### Searching sheets that contain bromine for a given ionisation energy

Question: which of 10 sheets that contain bromine has an ionisation energy of 6.429 eV, within 0.080 eV? The ionisation energy is calculated with r2SCAN+rVV10 in the unnamed code, one candidate at a time. Table: band gap for each candidate, from earlier calculations.

```
candidate           form  band gap (eV)
GeSnI2Br2       2 layers           1.88
AlBr3           3 layers           4.31
MoTe4Br     single layer           1.25
PbBr2       single layer           3.21
HfBrN           3 layers           2.52
CrBr2       single layer           0.98
CrSBr       single layer           1.12
LiBiBr2Cl2      5 layers           3.00
PbIBr       single layer           2.82
NiBr2           3 layers           1.70
```

Since earlier results for sheets that contain bromine mostly pair a larger band gap with a higher ionisation energy, the search is guided by the band gap.

Starting with MoTe4Br, the calculation gives 5.309 eV.

Too low, so next a crystal with a larger band gap: LiBiBr2Cl2, at 3.00 eV. It gives 7.021 eV.

The last two results give a linear estimate of about 2.39 eV for the band gap. Among the rest, HfBrN (2.52 eV) is nearest. It gives 6.388 eV.

This matches the target of 6.429 eV, so this crystal is the one sought. The search ends after three runs.